Among 8 films with (110) faces, one with an electron affinity of 4.591 eV, within 0.100 eV, is sought. Candidates are calculated one at a time with r2SCAN+rVV10 in VASP. Structures had been relaxed with PBEsol before these calculations.

Values of band gap for the candidates, taken from earlier calculations:

```
candidate	crystal structure	film	band gap (eV)
BaTe(110)	–	10 Å, Ba at the surface	1.8
SnPbTe2(110)	–	10 Å, Sn at the surface	0.3
PbS(110)	rock salt	12.5 Å	1.3
PbSe(110)	rock salt	8.6 Å	1.3
Cd2As2O7(110)	C2/m	16.4 Å	2.4
Cd2SeS(110)	P4/mmm	13.8 Å	0.2
Hg2TeSe(110)	Pmc2_1	7.8 Å	0.8
CsCl(110)	rock salt	12.2 Å	4.9
```

The choice is guided by earlier results for films with (110) faces: where the band gap is larger, the electron affinity is mostly smaller.

The search starts with PbS(110), whose electron affinity comes out as 3.325 eV. The result is too low, so SnPbTe2(110) follows, with a smaller band gap of 0.3 eV. It yields 3.768 eV. Since the value is too low, the search moves to a smaller band gap: Cd2SeS(110) (0.2 eV), giving 5.103 eV. Search ended without a match after three runs. From the results and the search rule, the wanted crystal should have a band gap between 0.2 eV and 0.3 eV, but no untried candidate falls in that range. Closest result: Cd2SeS(110), at 5.103 eV.